Calculations with PBE in Quantum ESPRESSO 7.5 are used to find the thickness of a film with (110) faces at which the work function of Al2Ru (I4/mmm) comes to 4.396 eV, within 0.004 eV. Calculations can be carried out only at the following settings: 4.5, 8.9, 13.4 and 17.8 Å.

A first run was made at 8.9 Å, giving 4.426 eV.
As the value is too high and the direction could not yet be judged, a second run was carried out at 13.4 Å. A value of 4.394 eV was obtained.
The result lies within the tolerance of the target, and no further runs are made. In total, two runs were required.